Exercise: adjusting the strain along [0001] under uniaxial stress to set the volume per atom of AlGa3P4 (P3m1)

For AlGa3P4 (P3m1), which strain along [0001] under uniaxial stress gives a volume per atom of 19.91 Å³, to within 0.03 Å³? Calculations with PBEsol, run in VASP, will tell us. The set of available settings is limited to -2, -1, 0, +1 and +2 %.

The first calculation is made at -1 % and gives 20.05 Å³. The value so far is too high. Since stretching a crystal usually gives it more volume, the next setting should be -2 %, which gives 19.92 Å³. The target of 19.91 Å³ is met within the tolerance, and the search ends here.